# The maximum zone-centre phonon frequency without LO shift of crystals that contain palladium and the selection of a candidate

We looked for a crystal with a maximum zone-centre phonon frequency without LO shift of 213.2 cm⁻¹, within 10.0 cm⁻¹, among 15 crystals that contain palladium. Each candidate was calculated in turn with PBE in Quantum ESPRESSO 7.5. Values of the mean nearest-neighbour distance, known for each candidate from earlier work, are given in the table below.

\begin{tabular}{lr}
\hline
candidate & mean nearest-neighbour distance (Å) \\
\hline
Ag2PdO2 (Immm) & 2.156 \\
MgPd (CsCl type) & 2.756 \\
FePd (CsCl type) & 2.642 \\
HgPd (P4/mmm) & 2.892 \\
PdPtSi (half-Heusler) & 2.483 \\
InPd (CsCl type) & 2.858 \\
TiPdGe (P4/nmm) & 2.611 \\
AuPd (CsCl type) & 2.787 \\
PdPtS2 (P2/m) & 2.333 \\
CuPd (CsCl type) & 2.609 \\
ScPdSb (half-Heusler) & 2.761 \\
Rb2PdCl6 (Fm-3m) & 2.632 \\
CaPdCl6 (R-3) & 2.412 \\
PdSiGe (P4/nmm) & 2.566 \\
HfPd2 (I4/mmm) & 2.806 \\
\hline
\end{tabular}

In choosing among the candidates, use was made of earlier results for crystals that contain palladium: those with a larger mean nearest-neighbour distance had mostly shown a lower maximum zone-centre phonon frequency without LO shift.

For HgPd, the first candidate, the maximum zone-centre phonon frequency without LO shift was 148.7 cm⁻¹.

The value lay below the target. The next candidate therefore had a smaller mean nearest-neighbour distance: ScPdSb, with 2.761 Å, which gave 206.0 cm⁻¹.

This crystal was therefore the one sought, and the search ended after two runs.